We look for a minimum direct gap of 1.47 eV, within 0.03 eV, among 8 crystals that contain boron, calculating one candidate at a time with HSE06 in VASP 6.6.1. Before these calculations, the structures had been relaxed with a different method, LDA.

The mean atomic mass of every candidate is already known:

| candidate | mean atomic mass (u) |
|---|---|
| AlB3P4 (P-43m) | 22.9 |
| In3BN4 (Cm) | 51.4 |
| Al3BN4 (P-43m) | 18.5 |
| LiBSe2 (P3m1) | 43.9 |
| NaBSe2 (P3m1) | 47.9 |
| Al3BAs4 (R3m) | 48.9 |
| Al3BSb4 (P-4m2) | 72.3 |
| B3SbAsP (Imm2) | 43.3 |

Among crystals that contain boron, a higher mean atomic mass mostly goes with a smaller minimum direct gap, according to earlier results. This helps us choose. Candidate one is NaBSe2, and its minimum direct gap is 0.28 eV. Too low. We pick a crystal with a lower mean atomic mass, B3SbAsP (43.3 u), and get 1.22 eV. That is too low, so the next crystal should have a lower mean atomic mass: AlB3P4, with 22.9 u. It gives 1.62 eV. After three runs, we stop. The results and the search rule point to a mean atomic mass between 22.9 u and 43.3 u for the wanted crystal. No candidate left untried has a value there. The nearest we found was 1.62 eV, for AlB3P4.